At which biaxial strain in the (0001) plane the volume per atom of TiMn2 (P6_3/mmc) reaches 12.36 Å³, within 0.03 Å³, is determined below by a series of MACE-MPA-0 calculations in MACE. The available runs are restricted to the settings -2.4, -1.2, 0, +1.2 and +2.4 %.

The first run, at 0 %, gives 12.68 Å³. The last value was too high. Because stretching a crystal usually gives it more volume, the search continued at −1.2 %, where the value is 12.52 Å³. Drawing a straight line through the two most recent results gives about −2.4 % for the target. The run at −2.4 %, the nearest available setting, gives 12.36 Å³. The target of 12.36 Å³ is reached at −2.4 %, where the result is 12.36 Å³, after three runs.